This entry searches 11 crystals that contain tin for one with a volume per atom of 27.4 Å³, allowing 0.4 Å³. I calculate candidates in turn with LDA, using GPAW 26.7.0.

The following table gives the known mean atomic mass for every candidate.

| candidate | structure | mean atomic mass (u) |
|---|---|---|
| SnPb | P4/mmm | 162.95 |
| Pt3SnS4 | Pmmm | 104.02 |
| Ge7Sn | R3 | 78.39 |
| MgAgSn | half-Heusler | 83.63 |
| Si5Ge3Sn4 | Cm | 69.43 |
| Si2SnO6 | C222 | 30.10 |
| Sn2Pb2TeSe2S | P4/mmm | 121.18 |
| CoCuAuSn | P3m1 | 109.54 |
| Si2Sn | I-4m2 | 58.29 |
| CaSnH4 | P-6m2 | 27.14 |
| SnSeS | P3m1 | 76.58 |

For crystals that contain tin, those whose mean atomic mass is higher have mostly had a volume per atom that is larger as well, according to earlier results. That guides which candidate comes next. I start with Pt3SnS4, which gives 19.5 Å³. The result is below the target. I turn to a crystal with a higher mean atomic mass, SnPb (162.95 u), which gives 27.4 Å³. This is the crystal that was looked for, so the search ends here.